For WMoSe4 (Pmmn), the aim is a volume per atom of 19.964 Å³, within 0.020 Å³. The strain along [010] under uniaxial stress is varied, and each setting is calculated with PBE+D3(BJ) in the unnamed code. Calculations are available only at -1, -0.5, 0, +0.5 and +1 %.

The initial run is made at 0 % and gives 19.800 Å³.

Because stretching a crystal usually gives it more volume, the search can respond to a value that is too low in a definite way. It continues with +0.5 %. That run gives 19.888 Å³.

A linear estimate based on the two most recent runs gives about +0.93 %. The nearest setting available is +1 %, and the result there is 19.978 Å³.

This meets the target of 19.964 Å³ within the tolerance. Three runs were needed in total.

The complete sequence of runs is given in the table that follows.

| strain (%) | volume per atom (Å³) |
|---|---|
| 0 | 19.800 |
| 0.5 | 19.888 |
| 1 | 19.978 |